I want to know at which biaxial strain in the (001) plane the mean nearest-neighbour distance of SrRuO3 (I4/mcm) reaches 2.1067 Å, within 0.0008 Å. I answer this with PBE calculations in Quantum ESPRESSO. The available runs cover -1, 0, +1 and +2 % and nothing in between.

The first run, at +2 %, gives 2.1221 Å.
With the value too high, I used what is known from physics: stretching a crystal usually moves its atoms apart. That pointed me to +1 %, and the run gave 2.1191 Å.
Right direction, but not far enough. At -1 % the result is 2.1062 Å.
That is close enough, so no further runs were needed.

Below is the full set of runs mentioned above, from first to last.

| strain (%) | mean nearest-neighbour distance (Å) |
|---|---|
| 2 | 2.1221 |
| 1 | 2.1191 |
| -1 | 2.1062 |